The search is for a crystal among 14 crystals of space group I-4m2 whose elastic constant C33 is 103.97 GPa within 10.00 GPa. Calculations with MACE-MPA-0 in MACE are done for one candidate at a time.

Earlier calculations provide volume per atom for all candidates, as summarised below.

```
candidate  volume per atom (Å³)
CrMoPb2O8                 17.45
CeGd2O3                   19.52
ErCoAgB2                  12.52
HfNbO4                    13.77
GdScSi4                   18.01
LaFePtGe2                 18.75
TaInSi2O8                 10.98
Zn3Te2S                   26.56
MnFeNi2                   11.64
In3Sb2P                   32.64
Hg3Te2S                   33.60
TiSiO4                    10.33
Cd3Te2S                   32.89
Cs2INO8                   22.71
```

Since earlier results for crystals of space group I-4m2 show that a lower elastic constant C33 is mostly found together with a larger volume per atom, the candidates were chosen accordingly. For Cs2INO8, taken as the first candidate, 18.61 GPa is obtained. As the result is below the target, CrMoPb2O8 was chosen next for its smaller volume per atom (17.45 Å³). This gives 137.59 GPa. A straight line through the last two results puts the target at a volume per atom of about 18.94 Å³. Of the remaining candidates, LaFePtGe2 comes nearest (18.75 Å³), and it gives 129.60 GPa. As the result is above the target, CeGd2O3 was chosen next for its larger volume per atom (19.52 Å³). This gives 103.45 GPa. This is therefore the crystal that was being looked for, with the target of 103.97 GPa met within tolerance.